Here 10 crystals of space group Imm2 are checked one at a time for a volume per atom of 12.92 Å³, to within 0.50 Å³, using PBEsol in Quantum ESPRESSO 7.5. Already known for all candidates is the mean atomic mass, listed below.

| candidate | mean atomic mass (u) |
|---|---|
| Ga2In3As2P3 | 72.67 |
| SrCaTi2O6 | 31.94 |
| GaIn2P3 | 65.38 |
| TaSi2Ge2C | 65.73 |
| Nb2AsP | 72.93 |
| ScAlGaN3 | 30.61 |
| AlIn2As2N | 70.08 |
| TiGeO4 | 30.75 |
| CaMgCuO3 | 29.32 |
| Al2In3N5 | 46.85 |

For crystals of space group Imm2, the mean atomic mass and the volume per atom have mostly risen together in earlier results. So we pick candidates with that in mind. First up is ScAlGaN3, with a volume per atom of 9.70 Å³. The result is too low. We move to Al2In3N5, whose mean atomic mass is higher at 46.85 u, and get 13.22 Å³. This is the one. No further candidates are needed.